Using Quantum ESPRESSO 7.5 with rev-vdW-DF2, we vary the strain along [1-100] under uniaxial stress for HfSe2 (CdI2 type) until its minimum direct gap comes to 1.236 eV, within 0.020 eV. Runs are possible only at 0, +1.5, +3 and +4.5 %, so the answer is limited to these settings.

The search begins at 0 %, which gives 1.442 eV.

Run one was made at the edge of the available settings. Its value was too high, which leaves settings on one side only. Setting +1.5 % comes next and gives 1.337 eV.

A linear estimate from the last two runs puts the target near +2.9 %. We run at +3 %, the closest available setting, and obtain 1.228 eV.

That meets the target of 1.236 eV within the tolerance. The search ends after three runs.